**Search over pressure for a chosen band gap of ZrTiO4 (P-4m2)**

I want to know at which pressure the band gap of ZrTiO4 (P-4m2) reaches 3.86 eV, within 0.01 eV. I answer this with G0W0@PBE calculations in VASP. The geometries come from an earlier relaxation with PBEsol. The available runs cover 0, 3, 6 and 12 GPa and nothing in between.

I start at 0 GPa and get 3.84 eV. My first run used a setting at one end of the available range, and the value came out too low. That left only the settings on one side. I ran 6 GPa next, and it gave 3.88 eV. A straight line through the last two runs reaches the target at about 3.0 GPa. The nearest setting available is 3 GPa, which gives 3.86 eV. This result meets the target within the tolerance, and three runs were enough.